Here we search 12 crystals of space group Cmmm for a band gap of 1.67 eV. The tolerance is 0.10 eV. We calculate one candidate after the other with PBEsol in GPAW. First, the formation energy of every candidate. Earlier calculations give these values:

```
candidate   formation energy (eV/atom)
TaSnS4                           -0.61
NbPF                             -1.17
MoSeO4                           -1.12
HfTi2Pb3O9                       -2.40
KBiF4                            -2.50
Ti3SiO8                          -2.96
Y2PF3                            -2.94
YAl3N4                           -1.25
FeSnH2                            0.47
LuNbO4                           -3.09
Cs5Br2Cl3                        -1.97
NaBiS2                           -0.78
```

Earlier results give us a rule of thumb for crystals of space group Cmmm. When the formation energy is higher, the band gap is mostly smaller. This guides which candidate we try.

We begin with NaBiS2 and get 0.93 eV.

Too low. The next candidate should have a lower formation energy. We choose YAl3N4, whose formation energy is -1.25 eV/atom, and get 1.62 eV.

The search is over after two runs: this crystal is the one we were looking for.